Target: a density of 5.2 g/cm³, within 0.1 g/cm³, among 12 crystals of space group Cm that contain oxygen. Candidates are computed one by one using SevenNet-l3i5 in SevenNet. Each candidate with its known mean atomic mass:

```
candidate     mean atomic mass (u)
Zn6Al3GaO12                     33
MgZnCd2Hg2O6                    68
TaNbAl2O8                       38
AlGaO3                          29
Hf5SN5O                         84
YGa2InO6                        44
Hf2Sn2S5O3                      67
Na4SiGeO6                       24
ScGa3O6                         35
BaSr3Sn2O8                      55
Sc2HfSiO7                       37
Zn2Al3InO8                      32
```

Following earlier results for crystals of space group Cm that contain oxygen, in which a higher mean atomic mass mostly came with a higher density, the choice is made accordingly.

For Hf5SN5O, the first candidate, the result is 10.6 g/cm³.

Too high. Next is AlGaO3, with the lower mean atomic mass of 29 u, giving 4.7 g/cm³.

Since the value is too low, we pick ScGa3O6 with its higher mean atomic mass (35 u) and obtain 5.0 g/cm³.

A linear estimate from the last two results points to a mean atomic mass near 39 u, so we take TaNbAl2O8 (38 u), the nearest remaining, and get 5.2 g/cm³.

The target, 5.2 g/cm³, is met within tolerance, so the search ends with this crystal after four runs.